To find a crystal among 15 crystals of space group I4/mmm with a shear modulus of 91 GPa to within 4 GPa, sequential PBE calculations were carried out in VASP 6.6.1. The following table lists the candidates together with their volume per atom, taken from earlier calculations.

```
candidate   volume per atom (Å³)
Cs2CdCl2F2                  30.6
MoSi2                       13.6
TiW2                        16.1
AlFe2W                      12.6
SnPb4Se5                    29.6
YSc2InN4                    12.8
Sr4Bi2O                     32.3
Ni2Pd                       12.5
Mn                          11.5
CaGe2                       22.4
CsK3I2Br2                   46.7
Pt4Ru                       15.2
Sc3In2N5                    12.2
ZrAl3                       17.5
Ti2Zn                       16.3
```

Candidates were chosen according to earlier findings for crystals of space group I4/mmm, in which a larger volume per atom mostly accompanied a lower shear modulus. We began with TiW2, which gave 58 GPa. This result was too low, so a crystal with a smaller volume per atom was taken next: Mn, with 11.5 Å³, gave 90 GPa. This value fell within the tolerance, so the crystal was accepted and the search was concluded.